**Finding a crystal with a chosen Young's modulus among crystals that contain selenium**

Candidates are calculated one after another until one has a Young's modulus of 42.7 GPa, within 0.8 GPa. The pool holds 9 crystals that contain selenium. The method is N12 in VASP.

The following table shows the mean nearest-neighbour distance for each candidate. The values come from earlier calculations.

| candidate | structure | mean nearest-neighbour distance (Å) |
|---|---|---|
| AlCd2AgSe4 | I-42m | 2.484 |
| CaMgInAgSe4 | I-4 | 2.603 |
| LiGaSe2 | I-42d | 2.439 |
| Ca2InAgSe4 | I-42m | 2.658 |
| Mg2InAgSe4 | I-42m | 2.573 |
| LiGa2AgSe4 | I-4 | 2.456 |
| InCuSe2 | P3m1 | 2.472 |
| AlCd2AuSe4 | I-42m | 2.482 |
| LiAlCd2Se4 | I-42m | 2.469 |

Among crystals that contain selenium, a larger mean nearest-neighbour distance mostly goes with a lower Young's modulus. This rule comes from earlier results. It is used to pick the next candidate. First, CaMgInAgSe4 is calculated. It gives 29.2 GPa. This is below the target. The next candidate should have a smaller mean nearest-neighbour distance. The choice is AlCd2AuSe4 (2.482 Å), which gives 45.8 GPa. The last two results, joined by a straight line, suggest a mean nearest-neighbour distance of about 2.505 Å. Among those left, AlCd2AgSe4 (2.484 Å) is closest, and it gives 48.1 GPa. The result for AlCd2AgSe4 moved away from the target. This runs against the rule of thumb. So the mean nearest-neighbour distance is not all that counts. The search goes on. With the result above the target, I go to a larger mean nearest-neighbour distance and calculate Mg2InAgSe4 (2.573 Å). It gives 42.1 GPa. This is the crystal sought. The search stops after four runs.